Task: among 12 crystals that contain carbon, find one with a shear modulus of 155.0 GPa, within 5.0 GPa. The shear modulus is calculated one candidate at a time with PET-OMat-S in UPET.

For each candidate, earlier calculations have already given the volume per atom:

| candidate | volume per atom (Å³) |
|---|---|
| Hf8Al4CN3 (P-3m1) | 16.06 |
| NbCrC2 (P4/mmm) | 10.35 |
| Si7Ge8C (Cm) | 20.38 |
| ZnFe3C (Pm-3m) | 10.64 |
| TaMoC2 (P-3m1) | 11.12 |
| TiNb2CN2 (I4mm) | 10.80 |
| Ta2WC3 (Cmcm) | 10.98 |
| SnC (R-3m) | 17.00 |
| Zr7HfC3N5 (Cm) | 12.42 |
| Si12Sn3C (P3m1) | 21.15 |
| Nb3P2C (R32) | 14.81 |
| ZrHf2CrC4 (C2/m) | 11.73 |

The choice rests on earlier results for crystals that contain carbon. There, the shear modulus is mostly lower where the volume per atom is larger.

The first candidate is TaMoC2. Its shear modulus comes out as 169.7 GPa. Too high. A crystal with a larger volume per atom comes next: Zr7HfC3N5, at 12.42 Å³. It gives 153.5 GPa. This is the crystal that was looked for.